### Finding the biaxial strain in the (0001) plane that gives HgGeO3 (R32) the wanted volume per atom

For HgGeO3 (R32), the volume per atom should come to 11.589 Å³, within 0.020 Å³, and the task is to find the biaxial strain in the (0001) plane that does this. Calculations are made with WC in SIESTA 5.4.2. The calculations can be set up at -3, -2, -1 and 0 %, and at no other settings.

First run: at −3 %, the value is 11.474 Å³. The value so far is too low. Since stretching a crystal usually gives it more volume, the next run moves to −2 %, which gives 11.585 Å³. The result is within the tolerance, so no further runs are needed. The search took two runs in total.